**Setting the biaxial strain in the (0001) plane for a given volume per atom of K4ZnP2 (R-3m)**

For K4ZnP2 (R-3m), the biaxial strain in the (0001) plane is to be found at which the volume per atom comes to 34.97 Å³, with a tolerance of 0.10 Å³. The runs are done with PBEsol in SIESTA. Runs may be carried out at 0, +1.5, +3 and +4.5 %, and at no other settings.

A first run at 0 % gives 33.27 Å³. It is known that stretching a crystal usually gives it more volume. With the current value too low, the search was therefore moved to +3 %, which gave 34.91 Å³. This result is accepted, as it falls within the tolerance of the target. The search required two runs.